# Matching a wanted mean nearest-neighbour distance within a set of crystals with the fluorite structure

We want to find, among 9 crystals with the fluorite structure, a crystal whose mean nearest-neighbour distance is 1.978 Å, allowing 0.030 Å. The mean nearest-neighbour distance is calculated for one candidate after another with PBE+D3 in CP2K.

We already know the mean atomic mass of all candidates, as follows.

| candidate | mean atomic mass (u) |
|---|---|
| MgF2 | 21 |
| SiO2 | 20 |
| CaCl2 | 37 |
| ZnF2 | 34 |
| CaF2 | 26 |
| CdF2 | 50 |
| CaH2 | 14 |
| CaBr2 | 67 |
| SrF2 | 42 |

For crystals with the fluorite structure, earlier results suggest that where the mean atomic mass is higher, the mean nearest-neighbour distance is mostly larger as well. That points us toward the next candidate. First we calculate SrF2 and obtain 2.531 Å. Too high. The next candidate, SiO2, has a lower mean atomic mass of 20 u and gives 1.980 Å. So this is the crystal in question, and no further candidates need to be checked.